At which biaxial strain in its plane does the band gap of WMoS4 (single layer) come to 1.49 eV, within 0.02 eV? We answer this with r2SCAN calculations in GPAW. Runs are possible only at -1, -0.5, 0, +0.5 and +1 %.

Run 1 at 0 % gives 1.74 eV. This is too high, and one run does not show which way to go, so a second run follows at -0.5 %. It gives 1.86 eV. By a straight line through the last two points, the target lies near +1.04 %. At +1 %, the closest available, the result is 1.50 eV. The result meets the target of 1.49 eV within tolerance, and the search is complete.